Selecting among crystals that contain tantalum by elastic constant C11

This part of the data set looks for a crystal among 9 crystals that contain tantalum whose elastic constant C11 is 442 GPa, to within 8 GPa. Candidates are calculated one after the other with PET-MAD-S 1.6 in UPET. The following table lists the candidates together with their mean nearest-neighbour distance, which earlier calculations had already provided.

| candidate | mean nearest-neighbour distance (Å) |
|---|---|
| TaNbCN (P4/mmm) | 2.222 |
| Zr2Ta (P3m1) | 2.912 |
| TiTaAlRu (P4mm) | 2.693 |
| Ta5NbN6 (P-62m) | 2.083 |
| Ta2NbRu4W (P4mm) | 2.707 |
| TiTaCN (P4/mmm) | 2.180 |
| TaSi2C3 (P3m1) | 1.922 |
| Ta2Mo2Si7Ge (P4mm) | 2.602 |
| TiTa2N3 (I4/mmm) | 2.114 |

Earlier results for crystals that contain tantalum show that those with a larger mean nearest-neighbour distance mostly have a lower elastic constant C11, and this guided the choice of candidates.

A first calculation, for TiTaAlRu, returns 275 GPa. Being below the target, this calls for a smaller mean nearest-neighbour distance. The next candidate is therefore TiTaCN, whose mean nearest-neighbour distance of 2.180 Å leads to 468 GPa. Drawing a straight line through the two most recent results places the target near a mean nearest-neighbour distance of 2.249 Å. The nearest remaining candidate is TaNbCN (2.222 Å), which yields 385 GPa. The search ended after three runs without a match. Taken together, the results so far and the rule that guided the search point to a crystal with a mean nearest-neighbour distance between 2.180 Å and 2.222 Å, but none of the untried candidates falls in that range. The closest result was that of TiTaCN, at 468 GPa.